# Screening crystals of space group P4/mmm that contain aluminium for a target elastic constant C33

Which of these 10 crystals of space group P4/mmm that contain aluminium has an elastic constant C33 of 175 GPa, within 8 GPa? The elastic constant C33 is calculated with PBEsol in the unnamed plane-wave code, one candidate at a time.

Earlier calculations already give the mean nearest-neighbour distance for every candidate, as listed here.

```
candidate  mean nearest-neighbour distance (Å)
TiAl                                    2.7969
AlGaIr2                                 2.5983
AlCu2W                                  2.5462
Al3AuRu2                                2.5705
Al2CoPt                                 2.5215
Ti2AlMo                                 2.7085
GaAlN2                                  2.0690
NbAl3Ni2                                2.5313
TaAl6W                                  2.7007
Mn6AlCuC2                               2.0365
```

As a guide, earlier results show that crystals of space group P4/mmm that contain aluminium with a larger mean nearest-neighbour distance mostly have a lower elastic constant C33. The search starts with Mn6AlCuC2, which gives 404 GPa. Since the result is above the target, a crystal with a larger mean nearest-neighbour distance comes next. TiAl, at 2.7969 Å, gives 177 GPa. TiAl meets the target with 177 GPa, after two runs in all.